**Reaching a chosen volume per atom in WMo3Te8 (Pmm2) by adjusting biaxial strain in the (010) plane**

We want to find the biaxial strain in the (010) plane at which WMo3Te8 (Pmm2) attains a volume per atom of 26.2 Å³, to within 0.1 Å³. This is done with a series of calculations using rVV10 in the unnamed code. Runs can be made at -2, -1, 0, +1 and +2 %, but not at values in between or beyond these.

A first calculation at 0 % returns 26.6 Å³.

The result up to this point is too high. It is known that stretching a crystal usually gives it more volume, so the setting has to be shifted accordingly, and with −2 % the calculation gives 25.8 Å³.

The linear estimate based on the two most recent runs is about −1.0 %. Since −1 % is the nearest setting available, we calculate there and find 26.2 Å³.

The result is close enough to the target value of 26.2 Å³ to fall within the tolerance, and the search is complete after three runs.